Among 11 crystals of space group I-42d, we look for a band gap of 6.531 eV, within 0.200 eV. Calculations with G0W0@PBE in VASP handle one candidate at a time. The crystal structures were relaxed beforehand with PBEsol.

For every candidate, the mean atomic mass is already known:

| candidate | mean atomic mass (u) |
|---|---|
| SiS2 | 30.7 |
| MgSiN2 | 20.1 |
| LiAlTe2 | 72.3 |
| SiSe2 | 62.0 |
| SiO2 | 20.0 |
| GeO2 | 34.9 |
| InAlN2 | 42.5 |
| CuPN2 | 30.6 |
| NaPN2 | 20.5 |
| SnSe2 | 92.2 |
| LiGaTe2 | 83.0 |

The choice of candidates draws on a trend seen in crystals of space group I-42d. There, a higher mean atomic mass mostly goes with a smaller band gap.

The search opens with CuPN2. Its band gap is 2.607 eV.

This is below the target. A candidate with a lower mean atomic mass should help, and SiO2 has one, at 20.0 u. Its result is 8.934 eV.

Following a straight line through the last two points leads to a mean atomic mass of about 24.0 u. Among the remaining crystals, NaPN2 is closest, at 20.5 u. It yields 6.479 eV.

That result is close enough to the target of 6.531 eV. The search ends with this crystal.